# Screening crystals of three elements by their effective electron mass

Out of 11 crystals of three elements, we look for a crystal whose effective electron mass comes to 0.31 mₑ, allowing 0.02 mₑ. Its effective electron mass is computed candidate by candidate with AM05 in SIESTA 5.4.2. Each candidate's minimum direct gap is available from earlier calculations, and the table that follows sets these values side by side.

```
candidate	minimum direct gap (eV)
BaZnF4 (Cmc2_1)	5.0
LaTaO4 (P-4m2)	2.5
K8SeS3 (Pm-3m)	2.4
Al4AsP3 (Amm2)	1.4
ZnCd3Se4 (P-43m)	0.8
MgZnO2 (P4/mmm)	2.8
CsGeBr3 (cubic perovskite)	0.5
Al2In3P5 (I-4m2)	1.3
HfSiO4 (Cmmm)	1.7
Be2TeS (P-4m2)	1.7
HfWO5 (I4mm)	1.4
```

The choice of candidates is guided by what earlier results show for crystals of three elements, namely that those with a larger minimum direct gap mostly have a larger effective electron mass.

We start with HfSiO4, for which the calculation gives 0.51 mₑ. That result is too high, so a crystal with a smaller minimum direct gap comes next: CsGeBr3, whose minimum direct gap is 0.5 eV. It gives 0.10 mₑ. A linear estimate from the last two results places the target at a minimum direct gap of roughly 1.1 eV. Among those left, Al2In3P5, with 1.3 eV, is nearest, and its result is 0.17 mₑ. The result falls short of the target. We therefore choose Al4AsP3, with its larger minimum direct gap of 1.4 eV, and the calculation gives 0.30 mₑ. With that, the search is over, since this crystal matches the target within the tolerance after four runs.